This section finds the share of S replaced by Se that gives SnS2 (Fd-3m) a lattice parameter a of 10.827 Å, within 0.030 Å. All runs used PBE as implemented in VASP. Only 0, 25, 50, 87.5 and 100 % are available as settings for the runs.

We started at 87.5 %. This gives 10.998 Å. The value is too high, and one run does not show which way to go. A run at 25 % gives 10.676 Å. From a straight line through the last two results, the target lies at about 54 %. At 50 %, the closest setting, the value is 10.807 Å. This is within the tolerance, and the search ends.